This section describes how I searched 11 point defects in crystals that contain tin for a maximum gap near the Fermi level of 0.54 eV (within 0.07 eV), computing the maximum gap near the Fermi level for each candidate in turn with HSE06 in VASP.

From earlier calculations, I have the following values of distance to the site's neighbours for the candidates.

```
candidate,crystal structure,defect,mean distance to neighbours (Å)
SnS2,Fd-3m,25% Au,2.489
ZnSnSb2,I-42d,"Ge-doped, cell of 40 atoms",2.675
Si2SnN4,Cc,"C-doped, cell of 28 atoms",1.842
SnO2,Pa-3,"Te-doped, cell of 24 atoms",2.155
BaSnO3,cubic perovskite,16.7% S,2.458
Sn4Se7S,–,"Cl-doped, sheet, cell of 36 atoms",2.816
SnS,Pnma,"Na-doped, cell of 32 atoms",2.800
SrSnO3,Imma,16.7% S,2.476
ZnSnP2,I-42d,25% Br,2.891
ZnCdSn2As4,I-4,"Al-doped, cell of 40 atoms",2.492
SiSn6O8,F-43m,16.7% Ge,1.867
```

To choose among the candidates, I relied on earlier results for point defects in crystals that contain tin: in these, the maximum gap near the Fermi level is mostly smaller where the distance to the site's neighbours is larger.

For the first candidate, Al-doped ZnCdSn2As4, the calculation gives 0.41 eV. The value is below the target. Moving to a smaller distance to the site's neighbours, I calculated BaSnO3 with 16.7% S, whose distance to the site's neighbours is 2.458 Å, and found 1.31 eV. Because this is too high, I picked SnS2 with 25% Au next, with a larger distance to the site's neighbours (2.489 Å). The calculation yields 0.57 eV. With this result, the crystal meets the target value 0.54 eV, and no further candidates were needed.